At which pressure does the electronic permittivity of Ba2TaBiO6 (R-3) reach 5.77, within 0.01? PBEsol calculations in the unnamed plane-wave code answer this. Calculations are available only at 0, 5, 10, 15 and 20 GPa.

The search starts at 0 GPa, which gives 5.68.

Starting from an end of the range gave a value that was too low. All remaining settings lie on one side, and 10 GPa is next. The result is 5.73.

A straight line through the two latest results meets the target near 18.0 GPa, so the next run uses 20 GPa and gives 5.83.

By a linear estimate the target lies at about 14.0 GPa. The run at 15 GPa, the nearest setting, gives 5.77.

This is within the tolerance, so the search ends.